# Finding the biaxial strain in the (001) plane that gives Ni2SiGe (Pmc2_1) a target strain normal to the plane

At which biaxial strain in the (001) plane does the strain normal to the plane of Ni2SiGe (Pmc2_1) come to 3.828 %, within 0.300 %? Calculations with LDA in GPAW 26.7.0 answer this. The data set covers -3, -1.5, +1.5 and +3 % and no intermediate settings.

First, at −1.5 %: 1.871 %. So far the result is too low, and a crystal that is stretched in a plane usually gets thinner across it. This points to −3 % as the next setting. It gives 3.823 %. This meets the target: at −3 % the value is 3.823 %, close enough to 3.828 %, after two runs in all.